## A survey of films that contain phosphorus for a chosen ionisation energy

To find which of 11 films that contain phosphorus reaches an ionisation energy of 5.56 eV within 0.03 eV, the candidates are calculated one after another with VASP at the PBEsol level.

The table below lists the mean nearest-neighbour distance of each candidate, taken from earlier calculations.

```
candidate          crystal structure    film  mean nearest-neighbour distance (Å)
In2SbP(11-20)                    R3m   8.7 Å                                 2.60
GaIn2AsP2(100)                  Imm2   8.2 Å                                 2.45
Ga2AsP(100)                   Pmn2_1   7.9 Å                                 2.36
Ga2InAsP2(010)                    Cm   6.0 Å                                 2.39
Al3In2AsP4(11-20)                R3m   6.0 Å                                 2.39
Al2In3P5(11-20)                  R3m   6.1 Å                                 2.43
GaInAsP(11-20)                   R3m   8.1 Å                                 2.43
ZnSiP2(110)                    I-42d   9.5 Å                                 2.25
GaP(110)                 zinc blende  15.4 Å                                 2.34
AlGa2AsP2(100)                 I-4m2   7.8 Å                                 2.35
CaZn2P2(10-11)                 P-3m1   6.1 Å                                 2.42
```

Among films that contain phosphorus, earlier results indicate that a larger mean nearest-neighbour distance mostly goes together with a lower ionisation energy, which served as a guide in selecting the next candidate.

1. GaInAsP(11-20) is taken as the first candidate and yields 5.12 eV.
2. Too low a result leads next to ZnSiP2(110), whose mean nearest-neighbour distance of 2.25 Å is smaller, and the calculation gives 5.55 eV.

This crystal is therefore the one that was sought, and the search ended there.